Target: an in-plane stress of -8.20 GPa for MoSi2 (I4/mmm), with a tolerance of 0.80 GPa. The setting to vary is the biaxial strain in the (110) plane, and the calculations use PBE in CP2K. We can only run the calculations at -1.5, -0.75, +0.75 and +1.5 %.

We start at +1.5 % and get 7.25 GPa. So far the result is too high. We know that more stretching needs more tensile stress, so the next run uses +0.75 %. It gives 3.79 GPa.

From the last two runs, a linear estimate points to -1.85 %. Rounding to the nearest available setting, we run at -1.5 % and obtain -8.64 GPa. The result matches the target within the tolerance, so we stop here.